### Screening crystals of three elements by their density

Here we search 17 crystals of three elements for one with a density of 4.5 g/cm³, accepting a deviation of 0.3 g/cm³. The calculations, made one candidate at a time, use HSE06 in the unnamed code. The table below gives the mean atomic mass of each candidate, which is known in advance.

| candidate | structure | mean atomic mass (u) |
|---|---|---|
| RbReO4 | I4_1/a | 55.9 |
| InAu2Sn | P-6m2 | 156.9 |
| ZrTi2N | Cmmm | 50.2 |
| SrTiO3 | I4/mcm | 36.7 |
| Y3InN | Pm-3m | 79.1 |
| GeSiC2 | Cm | 31.2 |
| CdSbO3 | R3 | 56.4 |
| Zn2CdO3 | Cmc2_1 | 48.5 |
| AlCuPt2 | I4/mmm | 120.2 |
| HfSiO4 | F-43m | 45.1 |
| CdHgS2 | R3m | 94.3 |
| TiVAs | P4/nmm | 57.9 |
| TiSiO4 | F-43m | 23.3 |
| ZnSnSb2 | I-42d | 106.9 |
| Sc2GeTe4 | I-4m2 | 96.1 |
| Sc2InN3 | I4/mmm | 41.1 |
| SrSnO3 | Pnma | 50.9 |

To choose among the candidates, we can draw on earlier results for crystals of three elements. In these, crystals with a higher mean atomic mass mostly have a higher density. Our starting candidate is SrTiO3, whose density is found to be 5.2 g/cm³. Because this is too high, the next run is for GeSiC2, a crystal with a lower mean atomic mass (31.2 u). It yields 4.7 g/cm³. Its value matches the target of 4.5 g/cm³ within the tolerance, so this crystal is the one we sought.